For AlGa2P3 (I-4m2), we vary the pressure until the minimum direct gap matches 2.81 eV within 0.01 eV. All runs use GLLB-SC in GPAW. A preceding relaxation with PBE provides the crystal structures used here. The available settings are limited to 0, 2, 4 and 8 GPa.

The first run, at 0 GPa, gives 2.90 eV. Since the first run starts from the edge of the range and gives too high a value, the search can only move one way. The run with 4 GPa follows and gives 2.81 eV. This lies within the tolerance of the target, and the search ends here.